At which biaxial strain in the (0001) plane does the mean nearest-neighbour distance of Ta2WN3 (P3) reach 2.044 Å, within 0.002 Å? We answer this with PET-OMAD-S calculations in UPET. Runs can be performed at -4.5, -3, -1.5 and 0 %, but not at any intermediate setting.

Our first run is at 0 % and gives 2.062 Å. The value we have is too high, and stretching a crystal usually moves its atoms apart. This places the next run at -3 %, which returns 2.028 Å. A straight line through the last two runs reaches the target at about -1.6 %. The nearest available setting, -1.5 %, gives 2.045 Å. The result falls within the tolerance, and no further runs are needed.